We have 16 crystals of space group I4_1/amd and want one with an elastic constant C11 of 98 GPa, give or take 10 GPa. Each candidate gets its own PBEsol calculation in Quantum ESPRESSO 7.5. The following table collects the formation energy of each candidate, as known from earlier calculations.

```
candidate	formation energy (eV/atom)
HfO2	-3.595
YVS4	-1.252
CaCrO4	-2.450
ScInN2	-0.929
TiO2	-3.157
ScNO4	-1.483
ZrTiO4	-3.253
CaSi2	-0.425
YPO4	-3.136
YAsO4	-2.414
YVSe4	-0.976
LiYO2	-2.997
YScN2	-1.926
SrSi2	-0.434
YVO4	-3.117
HfSiO4	-3.312
```

Earlier data on crystals of space group I4_1/amd suggest that the formation energy and the elastic constant C11 move apart: a higher formation energy mostly comes with a lower elastic constant C11. The choice of candidates follows this.

We begin with ZrTiO4, which gives 333 GPa. Too high. We turn to YVSe4, whose formation energy is higher at −0.976 eV/atom, and obtain 95 GPa. This is the crystal the search is after, found after two runs.